Using MACE 0.3.16 with MACE-MPA-0+D3(BJ), the workflow calculates the bulk modulus of 12 crystals that contain aluminium one by one until it finds a value of 200.76 GPa, within 5.00 GPa. For each candidate, the volume per atom is known from previous calculations. The values are as follows.

```
candidate         volume per atom (Å³)
Al3SbAs2 (Imm2)                  24.44
Al6Sb5P (Cm)                     27.12
Al4SbAs2P (P3m1)                 23.40
GdAlGa2O6 (Cm)                   12.32
Al2GaIn2P5 (Pm)                  22.42
AlBP2 (P-4m2)                    15.08
Al4As3PO16 (I-4)                 16.25
ScAlO3 (R32)                     10.12
Al5GaN6 (R32)                     9.91
AlIn2AsP2 (P3m1)                 24.57
Al2PN (P3m1)                     14.83
ScAlBi2O6 (R3)                   12.50
```

Earlier results for crystals that contain aluminium indicate that a larger volume per atom mostly goes with a lower bulk modulus, and the workflow uses this to choose among the candidates.

Starting the search, Al2GaIn2P5 is calculated first and gives 89.02 GPa. Since the result lies below the target, a crystal with a smaller volume per atom is taken next: Al5GaN6, at 9.91 Å³, which gives 227.29 GPa. Drawing a straight line through the two most recent results places the target near a volume per atom of 12.31 Å³. The nearest remaining crystal is GdAlGa2O6, at 12.32 Å³, which yields 127.50 GPa. A straight line through the last two results puts the target at a volume per atom of about 10.55 Å³. Of the remaining candidates, ScAlO3 comes closest with 10.12 Å³, and it gives 197.83 GPa. Since the result lies within the tolerance around the target of 200.76 GPa, this crystal is the one sought, and the search is complete.